In this example, the strain along [11-20] under uniaxial stress is sought at which the mean nearest-neighbour distance of Mg3Sb2 (P-3m1) reaches 2.854 Å, within 0.001 Å. The question is answered by calculations with PET-MAD-S 1.6+D3(BJ) in UPET 0.3.1. Calculations can be run only at the following settings: -1.5, -1, -0.5 and 0 %.

First, the calculation is run at -1.5 %, giving 2.850 Å. So far the result is too low. It is known that stretching a crystal usually moves its atoms apart. Accordingly, -0.5 % is tried next, and 2.858 Å is obtained. By a linear estimate through the last two points, about -1.00 % would be needed. The run is therefore made at -1 %, the nearest available setting, and gives 2.854 Å. The target is therefore met within the tolerance, and the search ends here after three runs.